Locating the thickness of a film with (110) faces at which TiMnRhGe (F-43m) reaches the wanted mean nearest-neighbour distance

Task for TiMnRhGe (F-43m): tune the thickness of a film with (110) faces until the mean nearest-neighbour distance hits 2.552 Å, within 0.001 Å. All runs use PET-OMat-S in UPET. The setup allows runs at 6.3, 8.4, 10.5 and 12.6 Å and at no other settings.

First run at 6.3 Å: 2.535 Å.

At the extreme setting tried first, the value is too low, so only one direction is open. The next run takes 10.5 Å and returns 2.552 Å.

The result falls within the tolerance, and the search ends.